The aim is to find, among 10 crystals that contain zirconium, one with a formation energy of -0.4721 eV/atom (tolerance 0.1000 eV/atom). Each candidate is calculated in turn with r2SCAN in VASP 6.6.1. Known mean nearest-neighbour distances from earlier calculations, per candidate:

```
candidate,mean nearest-neighbour distance (Å)
ZrSnSe4 (Imma),2.699
ZrTi2VSi8 (Pmm2),2.499
ZrHfN2 (P4/nmm),2.241
ZrHfO4 (I-4m2),2.062
Ca2ZrTaO6 (P4/mmm),2.179
Zr2Hf2CN3 (Cm),2.264
ZrIrAs (half-Heusler),2.653
Zr2Hf4CN5 (Cm),2.248
ZrV3Rh12 (Im-3m),2.653
Zr2HfNiSi4 (Pm),2.482
```

Among crystals that contain zirconium, a larger mean nearest-neighbour distance has mostly gone with a higher formation energy in earlier results, so the search uses that.

The calculated formation energy of Zr2Hf4CN5, the first candidate, is -1.8848 eV/atom.

Below target, so the next candidate has a larger mean nearest-neighbour distance: ZrTi2VSi8 at 2.499 Å. It gives -0.4856 eV/atom.

This crystal meets the target within the tolerance. Total: two runs.